The density of Ba2TiSnO6 (P4/mmm) as a function of the biaxial strain in the (001) plane

The question is this. At which biaxial strain in the (001) plane does the density of Ba2TiSnO6 (P4/mmm) reach 6.538 g/cm³, within 0.010 g/cm³? Calculations with rigid-ion Morse in LAMMPS will answer it. Calculations are available only at the following settings: -1.6, -0.8, 0, +0.8 and +1.6 %.

The first setting is 0 %. It gives 6.650 g/cm³. So far the result is too high. It is known that stretching a crystal usually lowers its density. The search therefore moves to +1.6 %. The value there is 6.533 g/cm³. The result is close enough to 6.538 g/cm³. The search is complete after two runs.